**SiS2 (Ibam): setting the lattice parameter a with the share of S replaced by Te**

Using r2SCAN+D3(BJ) in VASP 6.6.1, we look for the share of S replaced by Te that brings the lattice parameter a of SiS2 (Ibam) to 6.483 Å, with a tolerance of 0.060 Å. The available settings are limited to 0, 25, 50, 75 and 100 %.

The first calculation is done at 25 %. It comes out at 5.595 Å.

That is too low, and a single run doesn't tell us which way to go, so a second run is made at 50 %. It gives 5.946 Å.

The last step went the right way but not far enough, so we go on to 75 %. It gives 6.452 Å.

That is within the tolerance, so the search ends here.